For AlGa2InO6 (R3), the strain along [1-100] under uniaxial stress was varied to bring the volume per atom to 10.038 Å³, within 0.006 Å³. Each run was a PET-MAD-S 1.6+D3(BJ) calculation in UPET. Because runs were possible at 0, +1, +2 and +3 % only, the search was restricted to this set of settings.

A first run was made at 0 %. It gave 10.004 Å³. At this point the value was too low. From physics, stretching a crystal usually gives it more volume. Following this, +1 % was run next and gave 10.042 Å³. This result was close enough to the target of 10.038 Å³, and the search was stopped after two runs.